## Searching among films that contain nitrogen for a chosen band gap

Among 13 films that contain nitrogen, I looked for one with a band gap of 2.51 eV within 0.10 eV, calculating the band gap with LDA in CP2K 2026.2 for one candidate at a time. Earlier calculations provide the mean nearest-neighbour distance for each of the candidates. These values are collected in the table below.

| candidate | crystal structure | film | mean nearest-neighbour distance (Å) |
|---|---|---|---|
| VMoN2(10-10) | P-3m1 | 7.3 Å | 2.0017 |
| AlB2N3(010) | Cm | 7.9 Å | 1.5156 |
| GaIn2N3(100) | Cmc2_1 | 5.2 Å | 1.9927 |
| Ag3NO3(010) | – | 9 Å, N at the surface | 2.0008 |
| TiN(001) | rock salt | 6.3 Å | 2.0274 |
| V2CN(110) | P4/mmm | 4.1 Å | 1.9461 |
| Sc2AlN3(100) | C2/m | 13.8 Å | 2.0580 |
| AlGaB2N4(11-20) | P3m1 | 4.3 Å | 1.5691 |
| MgSnN2(11-20) | R3m | 6.8 Å | 1.9796 |
| ZrN(001) | rock salt | 13.8 Å | 2.2087 |
| RbAsC2N2(100) | – | 9 Å, As at the surface | 1.5692 |
| AlGaInN3(100) | P2_1 | 9.8 Å | 1.8919 |
| Ca2IN(11-20) | R-3m | 7.5 Å | 2.4847 |

The choice of candidates was guided by earlier results for films that contain nitrogen, in which a larger mean nearest-neighbour distance was mostly accompanied by a smaller band gap.

The first candidate was Ca2IN(11-20), for which I obtained a band gap of 1.37 eV. The value falls short of the target. I therefore chose a candidate with a smaller mean nearest-neighbour distance, namely ZrN(001) (2.2087 Å), and obtained 0.00 eV. The calculation for ZrN(001) departs from the rule of thumb, moving away from the target. Other factors besides the mean nearest-neighbour distance evidently play a role. I proceeded with the search. Since the result is below the target, the next candidate was AlB2N3(010), with a smaller mean nearest-neighbour distance of 1.5156 Å. This gave 2.53 eV. This matches the target of 2.51 eV within the tolerance, so the search ended here after three runs.